**Picking a crystal from crystals of space group P6/mmm by its Young's modulus**

We search 15 crystals of space group P6/mmm for a Young's modulus of 43.0 GPa, within 10.0 GPa, running PBEsol in the unnamed plane-wave code for one candidate at a time.

We start from the mean nearest-neighbour distance of each candidate, known from earlier calculations:

```
candidate	mean nearest-neighbour distance (Å)
LuB2	2.10
NaHg2	2.99
CaPt6B2	2.23
In2Ni3Sn	2.60
ThLaIr6B4	2.39
Ti4Al3	2.56
NaAg2	2.80
MoB2	1.96
GaIr3Ge2	2.55
TaSi2	2.55
LaRu3B2	2.33
GaRh3Ge2	2.52
LiPt5	2.70
MgB2	2.01
Mn3ZnGe2	2.46
```

Earlier results for crystals of space group P6/mmm show that those with a larger mean nearest-neighbour distance mostly have a lower Young's modulus. We use this to guide the choice.

First up is TaSi2, which gives 133.8 GPa.

That result is too high, so a crystal with a larger mean nearest-neighbour distance comes next: NaAg2, whose mean nearest-neighbour distance is 2.80 Å. It gives 49.5 GPa.

That matches the target within the tolerance. This crystal is the one we were looking for.